Among 9 crystals that contain silicon, one is sought whose band gap equals 0.9 eV, to within 0.1 eV. Candidates are calculated one after another with PBEsol, using GPAW 26.7.0.

For each candidate the mean nearest-neighbour distance is known from prior calculations, as set out below.

```json
[
  {"candidate": "HfSi7C8", "structure": "P3m1", "mean nearest-neighbour distance (Å)": 1.91},
  {"candidate": "HfSiO4", "structure": "P-42_1m", "mean nearest-neighbour distance (Å)": 1.84},
  {"candidate": "LaRu3Si2", "structure": "P6/mmm", "mean nearest-neighbour distance (Å)": 2.56},
  {"candidate": "Si4GeSn3C8", "structure": "R3m", "mean nearest-neighbour distance (Å)": 1.94},
  {"candidate": "YScV2Si4S4", "structure": "I4mm", "mean nearest-neighbour distance (Å)": 2.52},
  {"candidate": "TaW3Si8", "structure": "Cmmm", "mean nearest-neighbour distance (Å)": 2.62},
  {"candidate": "Ti2VSi3", "structure": "Amm2", "mean nearest-neighbour distance (Å)": 2.58},
  {"candidate": "SiGe3O8", "structure": "Cmmm", "mean nearest-neighbour distance (Å)": 1.84},
  {"candidate": "Si2SnCO8", "structure": "P-4m2", "mean nearest-neighbour distance (Å)": 1.54}
]
```

For crystals that contain silicon, the band gap has been found in most cases to decrease as the mean nearest-neighbour distance increases, which informs the selection of the next candidate.

1. The search begins with TaW3Si8, for which the calculation gives 0.0 eV.
2. As the result is too low, YScV2Si4S4 is chosen next, its mean nearest-neighbour distance of 2.52 Å being smaller. It produces 0.0 eV.
3. The value lies below the target. The next candidate is therefore Si4GeSn3C8, with a smaller mean nearest-neighbour distance of 1.94 Å, and its calculation yields 0.8 eV.

The result matches the target of 0.9 eV, so this crystal is the one sought, found after three runs.